The share of Se replaced by S at which Pb2TeSe (P4/mmm) reaches a desired density

At which share of Se replaced by S does the density of Pb2TeSe (P4/mmm) reach 7.66 g/cm³, within 0.01 g/cm³? Calculations with PET-MAD-S 1.6 in UPET 0.3.1 answer this. Only the settings 0, 25, 50, 75 and 100 % are available for calculation.

The first run, at 50 %, gives 7.80 g/cm³. This exceeds the target. A second setting, 25 %, tells us more: it gives 7.85 g/cm³. The last step went the wrong way, so we try 75 %, on the other side. It gives 7.73 g/cm³. The change moved the result toward the target but not all the way. A run at 100 % gives 7.66 g/cm³. That meets the target of 7.66 g/cm³ within the tolerance, so no further runs are needed.